**Selection among crystals that contain titanium by minimum direct gap**

To find a crystal with a minimum direct gap of 2.30 eV (tolerance 0.10 eV) among 11 crystals that contain titanium, we calculated candidates individually with LDA+U in SIESTA 5.4.2. The crystal structures used here had previously been relaxed with PBE.

For every candidate, the mean atomic mass is available beforehand, as listed below.

```
candidate         structure  mean atomic mass (u)
PbTiO3     cubic perovskite                 60.61
ZrTiPb2O6            P4/mmm                 64.95
TiSi2O6                  C2                 22.23
TiSiO4                F-43m                 23.32
HfTiO4                I-4m2                 48.39
K2TiWO6                 R3m                 40.59
HfTi2GeO8              P2/m                 39.57
PbTiO3               I4/mcm                 60.61
Na2TiWO6                 R3                 37.37
Ti2N2O               Cmc2_1                 27.95
Ba2ZrTiO6            P4/mmm                 50.97
```

Guided by earlier results for crystals that contain titanium, candidates were chosen on the basis that a higher mean atomic mass mostly goes with a smaller minimum direct gap among them.

1. We began with K2TiWO6, whose minimum direct gap comes out as 2.12 eV.
2. With the value below the target, we turned to Na2TiWO6, whose mean atomic mass is lower at 37.37 u, giving 2.23 eV.

The search among crystals stopped here, with the sought crystal identified after two runs.